We calculate the effective hole mass of 13 crystals of three elements one after another, with PBEsol+D3(BJ) in GPAW, until one lands within 0.040 mₑ of 1.082 mₑ. Structure relaxation precedes these calculations and uses PBE+D3(BJ).

The table lists the band gap of every candidate, taken from earlier calculations.

| candidate | structure | band gap (eV) |
|---|---|---|
| Sn2SeS3 | Cm | 0.9 |
| CaB2I8 | P-3m1 | 1.3 |
| In2SeS | P6_3mc | 0.5 |
| Ga4Se3S | Pm | 0.9 |
| ZnSiN2 | R3m | 0.7 |
| ZnSnO2 | P4mm | 1.4 |
| Bi2Te2S | R3m | 0.5 |
| Al4Se3S | Pm | 1.1 |
| CdHg3I8 | P-42m | 1.2 |
| MgHgI4 | P2_1/m | 1.6 |
| Ga3Se2S | Cm | 0.9 |
| Li4I3Cl | P3m1 | 4.2 |
| Sn3SeS5 | P3m1 | 0.7 |

The choice follows a trend seen in earlier results for crystals of three elements. Those with a larger band gap mostly have a larger effective hole mass.

The candidate MgHgI4 goes first and gives 0.682 mₑ.

That is too low, so the next candidate has a larger band gap: Li4I3Cl, at 4.2 eV. It gives 1.075 mₑ.

The value falls within the tolerance, which makes this the crystal the search looks for.